The task is to find, among 11 crystals that contain hafnium, a crystal with a band gap of 0.7 eV, to within 0.1 eV, calculating one candidate at a time with HSE06 in the unnamed code. Before any of this, the structures had been relaxed with a different method, PBE+D3(BJ). Here is the mean atomic mass for each candidate, known before we start:

```
candidate          mean atomic mass (u)
HfTiCl8 (P2)                         51
HfS2 (CdI2 type)                     81
HfSnSe4 (P3m1)                      102
Hf3SeS5 (P3m1)                       86
HfSn2Se3S3 (P3m1)                    83
HfPt3S8 (C2/m)                       85
HfSnS4 (P-3m1)                       71
HfPtTe4 (P2/m)                      147
HfTe2 (CdI2 type)                   145
ZrHfSe4 (P2/m)                       98
HfSe2 (P2_1/c)                      112
```

Among earlier results for crystals that contain hafnium, those with a higher mean atomic mass mostly have a smaller band gap, so that is what guides the choice here.

1. Our first pick is Hf3SeS5. It comes out at 1.1 eV.
2. We're above the target, so we pick ZrHfSe4, whose mean atomic mass of 98 u is higher. That gives 0.7 eV.

With that result, close to 0.7 eV, this crystal is the one the search was looking for.